The pressure at which TiTaPd2Si4 (Pm) has a volume per atom of 14.296 Å³ (tolerance 0.050 Å³) is determined from a series of MACE-MPA-0 calculations with MACE. Calculations are available only at 0, 2.5, 5 and 10 GPa.

Starting at 0 GPa, the value obtained is 14.843 Å³.

The result is too high. The next setting, 5 GPa, was taken on the side indicated by the fact that pressure lowers the volume per atom. It gave 14.291 Å³. The deviation from the target 14.296 Å³ is within the tolerance, so the search stops here.